Here, 14 films that contain calcium are candidates for an ionisation energy of 4.960 eV, with a tolerance of 0.100 eV. Their ionisation energies are calculated singly with PBE, run in VASP 6.6.1, until one fits. The atomic positions and cell shapes come from a prior relaxation at the PBEsol level.

The table below lists the candidates together with their band gap, as obtained in earlier calculations.

| candidate | crystal structure | film | band gap (eV) |
|---|---|---|---|
| CaTe(110) | – | 9 Å, Ca at the surface | 1.580 |
| CaF2(010) | Pnma | 7.1 Å | 6.592 |
| SrCaAl4Si4(11-20) | – | 8 Å, Sr at the surface | 0.267 |
| Ba3Ca2S5(110) | – | 11 Å, Ca at the surface | 1.417 |
| CaAl2Si2(11-20) | – | 8 Å, Ca at the surface | 0.392 |
| Ca2IN(11-20) | R-3m | 7.5 Å | 1.344 |
| CaHgF4(010) | Cmmm | 11.1 Å | 1.897 |
| CaCdF4(11-20) | R-3m | 7.6 Å | 4.062 |
| CaCd2As2(11-20) | P-3m1 | 8.7 Å | 0.469 |
| CaHF(110) | half-Heusler | 7.6 Å | 3.945 |
| CaCdAsBr(11-20) | P-6m2 | 9.6 Å | 1.504 |
| CaC2(010) | C2/c | 8.2 Å | 1.995 |
| Ca2NCl(11-20) | R-3m | 10.9 Å | 1.292 |
| CaMgTe2(110) | – | 9 Å, Mg at the surface | 0.925 |

Earlier results for films that contain calcium show that those with a larger band gap mostly also have a higher ionisation energy, and this guides the choice among the candidates. The search starts with Ca2NCl(11-20), which gives 2.951 eV. Too low, then. Moving to a larger band gap leads to CaHF(110) (3.945 eV), for which the calculation returns 4.924 eV. This crystal is therefore the one sought, and the search ends here.